# Volume per atom of crystals of space group Imma: search for a target value

To identify a crystal with a volume per atom of 16.81 Å³ (tolerance 0.30 Å³) among 11 crystals of space group Imma, candidates were calculated sequentially with AM05 in SIESTA.

For all candidates the mean atomic mass is available in advance:

```
candidate  mean atomic mass (u)
ZrAlAu                   105.06
Ca3SiO                    32.86
Mg2SnO4                   33.05
ZrAlCu                    60.58
AlGaH6                    12.84
SrHfO3                    62.82
ZrAlAg                    75.36
MgZnSnO4                  38.91
ZrAlPd                    74.88
LaAlO3                    42.78
MgZnSiO4                  25.97
```

Among crystals of space group Imma, a higher mean atomic mass has mostly been found together with a larger volume per atom in earlier results. This trend is used to select candidates.

1. The search starts with SrHfO3, which gives 13.57 Å³.
2. The result falls short of the target. The next candidate has a higher mean atomic mass: ZrAlAg (75.36 u), which gives 17.89 Å³.
3. Fitting a straight line to the last two points, the target corresponds to a mean atomic mass near 72.22 u. ZrAlPd, at 74.88 u, is the nearest candidate left and yields 16.74 Å³.

With this result the target of 16.81 Å³ is met. This is the crystal sought.